### The pressure at which In2Si2O7 (C2/m) attains a given band gap

For In2Si2O7 (C2/m), the aim is a band gap of 2.875 eV, within 0.020 eV, by adjusting the pressure. Each run is calculated with PBEsol in GPAW. Runs could be performed at 0, 3, 6 and 12 GPa and at no other settings.

Starting at 0 GPa, the result is 2.730 eV.

The first run, at the extreme end of the available settings, gives a value below the target, so only the settings on one side remain. The next is 6 GPa, which gives 3.004 eV.

Drawn through the last two runs, a straight line meets the target at about 3.2 GPa. The next run is at 3 GPa, the nearest setting, and gives 2.874 eV.

With this value inside the tolerance, no further runs are needed.